Among 10 crystals that contain tellurium, we look for one with a c-axis lattice thermal conductivity at 300 K of 2.20 W/(m K) ± 0.30 W/(m K). Candidates are calculated one by one with PBEsol in VASP 6.6.1.

The transverse speed of sound of each candidate is known from earlier calculations and listed below.

```
candidate,transverse speed of sound (km/s)
MgZn2Te3 (I-4m2),1.92
Ca2MgTe3 (P-3m1),2.37
MgCdTe2 (P3m1),1.60
InAgHg2Te4 (I-42m),1.43
KLiZnTe2 (I-4m2),1.59
YTlTe2 (R-3m),1.77
Mg2Zn2TeS3 (P3m1),2.34
BaPdTe (I4_1md),1.86
Zn2TeS (R3m),2.30
CsLaTe2 (R-3m),1.66
```

The choice uses a trend from earlier results for crystals that contain tellurium: where the transverse speed of sound is higher, the c-axis lattice thermal conductivity at 300 K is mostly higher.

First candidate: KLiZnTe2, with 0.63 W/(m K).

The value falls short of the target, so the choice moves to a higher transverse speed of sound. YTlTe2 (1.77 km/s) gives 1.24 W/(m K).

Since the value is too low, the next candidate has a higher transverse speed of sound: MgZn2Te3, with 1.92 km/s. Result: 7.53 W/(m K).

Drawing a straight line through the last two results gives a transverse speed of sound of about 1.79 km/s. The closest remaining crystal is BaPdTe, at 1.86 km/s, with 2.17 W/(m K).

With this result the target 2.20 W/(m K) is met, and this crystal is the answer.